To see where the band gap of Ge2TeSe (single layer) comes to 0.74 eV within 0.02 eV, I varied the biaxial strain in its plane and calculated each case with rev-vdW-DF2 in VASP 6.6.1. Runs are possible only at 0, +1.5, +3 and +6 %.

My first run, at +3 %, gave 0.82 eV. That is too high, and from one run I couldn't tell which way to go, so I tried 0 % next. It gave 0.61 eV. The last two runs, joined by a straight line, point to about +1.9 %. I went with +1.5 %, the closest I could do, which gave 0.73 eV. Close enough to the target, so I stopped here.